We want to find the strain along [0001] under uniaxial stress at which Ga2AsP (P3m1) has a minimum direct gap of 0.730 eV, give or take 0.010 eV. To find it, we run LDA in VASP 6.6.1. We can only run the calculation at a fixed set of settings, namely -0.8, 0, +0.8 and +1.6 %.

We start at +0.8 % and get 0.711 eV.

That's under the target, and a single run doesn't show the direction. So we try +1.6 %, and that gives 0.763 eV.

Between +0.8 % and +1.6 % there is no other setting to try, and the target of 0.730 eV lies between their results. Neither is within the tolerance. The best we have is +0.8 %, with 0.711 eV. A straight-line interpolation suggests the target would sit near +1.09 %.